Finding the strain along [010] under uniaxial stress that gives Ge5Te3SeS (Cm) the wanted volume per atom

We need the strain along [010] under uniaxial stress that brings the volume per atom of Ge5Te3SeS (Cm) to 26.254 Å³, within 0.009 Å³. Runs are made with PET-OMat-S in UPET. We can run at 0, +1, +2 and +3 % and at no other setting.

At 0 %, the first calculation gives 26.144 Å³.

Current result: too low. From physics, stretching a crystal usually gives it more volume. So the search moves to +1 %. Result: 26.195 Å³.

The last two points, joined by a straight line, hit the target near +2.2 %. Next run: +2 %. Result: 26.255 Å³.

This falls within the tolerance, and the search is done.

The table gives every run described above, in order of execution.

```
strain (%)  volume per atom (Å³)
0                         26.144
1                         26.195
2                         26.255
```